Searching crystals of three elements for a target Young's modulus

Which of 10 crystals of three elements has a Young's modulus of 81.12 GPa, within 8.00 GPa? The Young's modulus is calculated for one candidate at a time. The calculations use SevenNet-0 in SevenNet. The mean nearest-neighbour distance of every candidate is known from earlier calculations. Here they are.

```
candidate  structure  mean nearest-neighbour distance (Å)
NiCu2Ag         P4mm                               2.5364
Ti6AlSn        P-3m1                               2.8430
Rb2Co3S4        Fmmm                               2.4617
Ir4Si3Ge          R3                               2.4846
Ni6Si2Ge       P-62m                               2.3617
In8Ag3Au       Pm-3m                               2.9069
Co2NiSn6       P-3m1                               2.6769
CaNb2O6        Fm-3m                               2.0882
MnFeB2          Amm2                               1.9761
TiNb3O8         Cmmm                               2.0169
```

Earlier results for crystals of three elements show a trend. Those with a larger mean nearest-neighbour distance mostly have a lower Young's modulus. This guides the choice.

1. The first candidate is Ti6AlSn. Its Young's modulus comes out at 49.49 GPa.
2. That is too low. So the next crystal should have a smaller mean nearest-neighbour distance. The choice is Co2NiSn6, with a mean nearest-neighbour distance of 2.6769 Å. It gives 59.96 GPa.
3. A straight line through the last two results puts the target at a mean nearest-neighbour distance of about 2.3412 Å. Among the crystals left, Ni6Si2Ge comes nearest, at 2.3617 Å. It gives 119.51 GPa.
4. A linear estimate points to a mean nearest-neighbour distance of roughly 2.5649 Å. Of the remaining crystals, NiCu2Ag is closest, with 2.5364 Å. The calculation gives 84.24 GPa.

That is close enough to 81.12 GPa. So this crystal is the answer. It took four runs.